Among 12 crystals of space group I-4, which one has a band gap of 4.0 eV to within 0.1 eV? I find out by calculating candidates one by one with LAK, in VASP 6.6.1. The structures used here had been relaxed beforehand with PBEsol, not with the method of the calculations themselves.

The mean atomic mass of each candidate is already known and is listed below.

```
candidate,mean atomic mass (u)
Zr2SiGeO8,34.26
ZrHf2TiO8,52.01
ZnAl2Se4,62.18
TlAgSn2P4,84.20
In2CdS4,67.18
ZrSi5N8,24.55
Mg2SiSnN4,31.43
Al2CdS4,42.09
Ga2CdS4,54.30
MgAg2SiS4,49.55
SiGeSn2O8,38.84
Ga2HgS4,66.90
```

I choose candidates with the help of earlier results for crystals of space group I-4: in these, the mean atomic mass and the band gap mostly move in opposite directions, so a higher mean atomic mass points to a smaller band gap. A first calculation, for In2CdS4, gives a band gap of 2.4 eV. The result stays under the target, so the next candidate should have a lower mean atomic mass. For Al2CdS4, with 42.09 u, I get 3.9 eV. So this is the crystal the search was meant to find.